Which of 13 crystals of space group R3m that contain arsenic has a minimum optical phonon frequency of 43.64 cm⁻¹, within 1.00 cm⁻¹? The minimum optical phonon frequency is calculated one candidate at a time with GFN1-xTB in tblite 0.8.0.

Known values of the mean atomic mass for all candidates:

```
candidate    mean atomic mass (u)
Ga7As5P2                       66
Al7As5P2                       45
AlIn6As2P5                     73
B4SbAsP2                       38
GaAlAs2                        62
GaIn4AsP4                      73
AlGa4As5                       68
In7As5P2                       89
Al7AsP6                        32
In4BiAsP2                     101
AlIn6As3P4                     76
AlGa4As4P                      64
Al2In5As3P4                    70
```

Among crystals of space group R3m that contain arsenic, earlier results link a higher mean atomic mass to a lower minimum optical phonon frequency in most cases. We use this to choose.

The first candidate is In4BiAsP2. Its minimum optical phonon frequency comes out at 12.03 cm⁻¹.

This is too low. A crystal with a lower mean atomic mass is next: AlGa4As5, with 68 u. It gives 35.65 cm⁻¹.

Linear estimate: a mean atomic mass of about 57 u. Nearest candidate left: GaAlAs2, with 62 u. Result: 43.97 cm⁻¹.

This is the crystal sought. The search ends after three runs.